Using PBE+D3 in Quantum ESPRESSO, we look for the pressure at which the minimum direct gap of Sn2TeS3 (C2) equals 1.26 eV to within 0.02 eV. The crystal structures had been relaxed with r2SCAN before these calculations. Keep in mind that calculations are available only at 0, 0.5, 1 and 1.5 GPa, so the answer has to be one of these settings.

The first run, at 0 GPa, gives 1.50 eV. Result of the first run, at an extreme setting: too high. Settings on one side are therefore excluded, and 1 GPa is run next. It gives 1.29 eV.

The last step went the right way but not far enough, so we go further, to 1.5 GPa. This gives 1.21 eV. No setting meets the tolerance. The target of 1.26 eV lies between the results for 1 GPa and 1.5 GPa, which are neighbouring settings, but neither result is close enough. The closer of the two is 1 GPa, with 1.29 eV. A straight line between the two results reaches 1.26 eV at about 1.19 GPa.